To find the biaxial strain in the (001) plane that gives HfCoNiSi2 (I-4m2) a density of 9.14 g/cm³ (within 0.01 g/cm³), I ran UPET with PET-MAD-S 1.6 at several settings. We can only run it at -2.4, -1.6, -0.8 and 0 %.

The starting point was 0 %, which gave 8.89 g/cm³.
So far the value is too low. Since stretching a crystal usually lowers its density, the next setting should be -0.8 %. It gives 8.97 g/cm³.
Drawing a straight line through the last two points gives about -2.50 %. The closest I could run was -2.4 %, which gave 9.14 g/cm³.
This lies within the tolerance of the target. The search took three runs.